Finding the biaxial strain in the (010) plane at which SnO (Pmn2_1) reaches a chosen minimum direct gap

The aim here is to find the biaxial strain in the (010) plane at which the minimum direct gap of SnO (Pmn2_1) reaches 2.36 eV, within 0.01 eV. This is done with calculations using LAK in VASP. The crystal structures used here had been relaxed beforehand with a different method, PBE+D3(BJ). It should be kept in mind that runs are possible only at -0.5, 0, +0.5 and +1 %.

The value at 0 %, the first setting tried, is 2.30 eV. So far the value is too low, and one run cannot tell which way to go. The second run, at −0.5 %, gives 2.26 eV. The last step went the wrong way, so the next run is at +1 %, on the other side. It gives 2.36 eV. This result is close enough to the target of 2.36 eV, and the search stops after three runs.

The following table gathers every run from this section, listed in the order they were made.

```
strain (%),minimum direct gap (eV)
0,2.30
-0.5,2.26
1,2.36
```